The task is to find the share of Cd replaced by Mg at which the linear thermal expansion coefficient at 300 K of CdTe (wurtzite) reaches 2.68 ×10⁻⁶/K, within 0.01 ×10⁻⁶/K. Calculations with PBEsol in VASP answer this. Calculations are available only at 0, 25, 50, 75 and 100 %.

At 50 %, the first run gives 2.99 ×10⁻⁶/K. This is above the target. A second point is needed to see the trend. At 100 % the value is 2.68 ×10⁻⁶/K. The tolerance is met. The search took two runs in total.